Finding a target formation energy among crystals that contain zinc

We are looking among 14 crystals that contain zinc for one with a formation energy of -0.6938 eV/atom, give or take 0.0900 eV/atom. Candidates are calculated one by one with SevenNet-0 in SevenNet 0.13.0.

From earlier calculations, the candidates have the following values of mean nearest-neighbour distance:

```
candidate	structure	mean nearest-neighbour distance (Å)
CaZn6CdS8	P-42m	2.412
MgZnO2	I-42d	1.997
HfZnSb	half-Heusler	2.882
ZnCdSn2O4	P4/mmm	2.411
Ca3ZnO4	Pm-3m	2.360
ZnSnN2	R3m	2.066
ZnF2	rutile	2.065
CdZnS2	P3m1	2.426
Zn7HgTe8	Pm	2.685
Mg2ZnCd3O6	P2/m	2.128
Zn2CdSeS2	P3m1	2.433
Zn2CuGeO4	R3m	1.979
Zn2CuO3	P3m1	1.987
MgZn5O6	R3	1.997
```

For crystals that contain zinc, earlier results point to a trend: the mean nearest-neighbour distance and the formation energy mostly rise together. So a larger mean nearest-neighbour distance suggests a higher formation energy, and we pick accordingly. We start with ZnF2. Its formation energy is -2.2797 eV/atom. Too low. Next is Zn7HgTe8, whose mean nearest-neighbour distance is larger at 2.685 Å, and it gives -0.4510 eV/atom. The result is above target, so a smaller mean nearest-neighbour distance is called for. Zn2CdSeS2 has 2.433 Å and comes out at -0.6927 eV/atom. That matches the target of -0.6938 eV/atom, and the search ends with this crystal.